**Finding the strain along [11-20] under uniaxial stress that gives LuYO3 (R3c) a chosen band gap**

What strain along [11-20] under uniaxial stress brings the band gap of LuYO3 (R3c) to 4.521 eV? We accept anything within 0.008 eV and find it with PBE calculations in VASP 6.6.1. Before any of this, the structures had already been relaxed with PBEsol. The list of possible settings is short: -1.5, -0.75, 0, +0.75 and +1.5 %. Nothing outside that list can be run.

First we try +1.5 %. The result is 4.504 eV. Since the first run sat at one end of the range and its value was already too low, there is only one direction left to go. So we move to 0 %, which gives 4.579 eV. With the target between the results at 0 % and +1.5 %, the natural next step is +0.75 %, which gives 4.544 eV. We end up with +0.75 % and +1.5 %, two neighbouring settings whose results bracket 4.521 eV without either falling within the tolerance. The closer one is +1.5 %, at 4.504 eV. A straight line between them crosses the target at about +1.18 %.